# Biaxial strain in its plane and the ionisation energy of GeSn2Se6 (single layer)

At which biaxial strain in its plane does the ionisation energy of GeSn2Se6 (single layer) reach 6.00 eV, within 0.03 eV? Calculations with PBEsol in GPAW answer this. The available settings are 0, +1.5, +3 and +6 %. No others can be used.

The search begins at 0 %, with a result of 5.83 eV. The search started from an extreme setting. That run gave a value that was too low. All remaining settings therefore lie on one side. The next choice was +1.5 %, which gave 5.99 eV. This meets the target of 6.00 eV within the tolerance. The search ends after two runs.